Search for a target minimum direct gap among crystals that contain tellurium

This section searches 11 crystals that contain tellurium for a minimum direct gap of 0.91 eV, with a tolerance of 0.06 eV. The minimum direct gap of each candidate is computed in turn with VASP at the r2SCAN level. The following table gives the known mean atomic mass of every candidate.

```
candidate            mean atomic mass (u)
Pb4TeS3 (R-3m)                        132
Mg6Te4SeS (P3)                         64
WTeO6 (Cmmm)                           51
Zn2Cd2TeSeS2 (Amm2)                    78
Cd5TeSe4 (I-4m2)                      101
Hg2PbTe2S (P3m1)                      149
Mg3Hg3Te5Se (P3m1)                    116
MgPb2TeSe2 (P-3m1)                    121
Sn5PbTe6 (C2/m)                       131
Zn2Cd3Te5 (R3m)                       111
Sn2PbTe2Se (P3m1)                     130
```

Among crystals that contain tellurium, a higher mean atomic mass has mostly gone together with a smaller minimum direct gap in earlier results, and the choice was made accordingly.

Starting with Sn2PbTe2Se, the calculated minimum direct gap is 0.36 eV. Too low a value calls for a lower mean atomic mass. The next candidate, Cd5TeSe4 with 101 u, gives 0.88 eV. With this result the search is complete: this crystal is the one required.